# Adjusting pressure in AlGa5As4P2 (R3) until the band gap matches the target

Question for this entry: at which pressure does the band gap of AlGa5As4P2 (R3) come to 1.818 eV (within 0.010 eV)? I answer it with HSE06@PBE runs in GPAW. The structures are not relaxed at this level. I took them from a PBEsol relaxation done beforehand. The settings open to me are 0, 2, 4 and 6 GPa, and nothing else.

Starting at 0 GPa, I get 1.610 eV. My starting point was already at the end of the range, and the result there was too low. That leaves only one direction to go, so the next run was 4 GPa, which gave 1.822 eV. 4 GPa gives 1.822 eV and meets the target of 1.818 eV. Total: two runs.